Among 8 films with (010) faces, the one with an ionisation energy of 6.607 eV, within 0.060 eV, was sought. The ionisation energy was calculated for one candidate at a time at the HSEsol level with the unnamed plane-wave code. All calculations were performed on geometries previously relaxed with PBE.

The band gap of each candidate, as known from earlier calculations, is listed in the following table.

| candidate | crystal structure | film | band gap (eV) |
|---|---|---|---|
| Ta2O5(010) | Pmmn | 19.7 Å | 2.4 |
| MgZn2CdO4(010) | Amm2 | 8.0 Å | 0.6 |
| Zn2Cd3S5(010) | Cm | 6.0 Å | 2.9 |
| SnSiO4(010) | – | 10 Å, O at the surface | 2.7 |
| ScAlIn2N4(010) | Cm | 3.4 Å | 2.6 |
| Sc3AlN4(010) | C2/m | 6.2 Å | 2.2 |
| Si3Ge4Sn2C(010) | Cm | 3.9 Å | 1.0 |
| GaIn2Sb2As(010) | Cm | 9.0 Å | 1.3 |

Among films with (010) faces, a larger band gap has been found in earlier results to go mostly with a higher ionisation energy, and the selection was guided accordingly.

Initially, ScAlIn2N4(010) was calculated, and its ionisation energy was found to be 5.628 eV. Since the value fell short of the target, Zn2Cd3S5(010), with a larger band gap of 2.9 eV, was calculated next, yielding 6.594 eV. Agreement within the tolerance was thereby obtained, and the search among the crystals was ended after two runs.